Which of 13 films with (0001) faces has an ionisation energy of 8.044 eV, within 0.200 eV? The ionisation energy is calculated with PBE0@PBE in GPAW, one candidate at a time. Before these calculations, the structures had been relaxed with PBEsol.

The table lists the band gap of each candidate from earlier calculations.

| candidate | crystal structure | film | band gap (eV) |
|---|---|---|---|
| Rh2O3(0001) | R-3c | 9.2 Å | 2.388 |
| Si3N4(0001) | P6_3/m | 4.4 Å | 3.410 |
| Y2O3(0001) | R-3c | 5.0 Å | 4.185 |
| GeO2(0001) | P3_121 | 7.6 Å | 5.336 |
| In2O3(0001) | R-3c | 4.9 Å | 3.396 |
| CaMg2Bi2(0001) | P-3m1 | 15.2 Å | 1.806 |
| SiO2(0001) | P3_221 | 7.3 Å | 6.312 |
| In2S3(0001) | R-3c | 5.9 Å | 2.985 |
| Al2O3(0001) | – | 9 Å, Al at the surface | 7.307 |
| GaInO3(0001) | R-3 | 4.7 Å | 3.689 |
| AlGaO3(0001) | R-3 | 8.8 Å | 6.279 |
| MgGeO3(0001) | R-3 | 9.2 Å | 6.270 |
| SnO2(0001) | P3_121 | 10.4 Å | 4.072 |

We rely on a trend seen in films with (0001) faces. There, the ionisation energy is mostly higher when the band gap is larger. The trend applies only to films with (0001) faces.

We start with SnO2(0001), which gives 9.086 eV.

The result is above the target, so we pick a crystal with a smaller band gap. This is In2S3(0001), with 2.985 eV. It yields 6.864 eV.

Drawing a straight line through the last two points gives a band gap near 3.562 eV. GaInO3(0001), at 3.689 eV, is the nearest remaining choice. It yields 6.960 eV.

The range from 3.689 eV to 4.072 eV is where the wanted band gap should lie. That range follows from the results so far and the rule that guided the search. It contains no untried candidate. The closest result was 9.086 eV, for SnO2(0001). The search ends here without a match.